# Finding the pressure that gives BaO2 (I4/mmm) a chosen effective hole mass

This section searches for the pressure that brings the effective hole mass of BaO2 (I4/mmm) to 2.84 mₑ, to within 0.01 mₑ, using LDA calculations in GPAW. Before these calculations, the structures were relaxed with PBEsol. Calculations can be run only at the settings 0, 2.5, 5, 7.5 and 10 GPa, so the answer has to be taken from among these values.

Starting at 7.5 GPa, the calculation gives 2.81 mₑ. The value is too low, but one run alone does not show the direction. A run at 5 GPa follows and gives 2.84 mₑ. This is close enough to the target to fall within the tolerance, and the search finishes with two runs.